## Screening crystals of two elements for a required bulk modulus

We look among 10 crystals of two elements for one with a bulk modulus of 148.12 GPa, to within 8.00 GPa. Each candidate is calculated separately with PET-OMat-S in UPET 0.3.1.

The table below lists the volume per atom of each candidate, taken from earlier calculations.

| candidate | structure | volume per atom (Å³) |
|---|---|---|
| ScAl3 | Cu3Au type | 17.3 |
| Mo3N2 | R3m | 11.3 |
| Mn3Co | P4/mmm | 11.9 |
| NbP | WC type | 16.2 |
| Hf4Sn3 | P6/mmm | 22.3 |
| SiO2 | Pbcn | 7.9 |
| Ni2Cu5 | R-3m | 11.4 |
| PtIr7 | Fmm2 | 14.7 |
| Ti2N | P-31m | 12.3 |
| CoW15 | Pm-3m | 15.9 |

We rely on a trend seen earlier for crystals of two elements: where the volume per atom is larger, the bulk modulus is mostly lower. This helps decide which candidate comes next.

Run 1: Mo3N2, giving 296.74 GPa. Since the value is too high, the next choice is NbP, whose volume per atom of 16.2 Å³ is larger. It yields 183.85 GPa. A straight line through the last two results suggests a volume per atom near 17.8 Å³. ScAl3, at 17.3 Å³, is the nearest remaining candidate and yields 83.43 GPa. The search ends without a result. Its guiding rule points to a volume per atom in the range 16.2 Å³ to 17.3 Å³, but the list of untried candidates contains nothing in that range. For reference, the closest value obtained was 183.85 GPa, for NbP.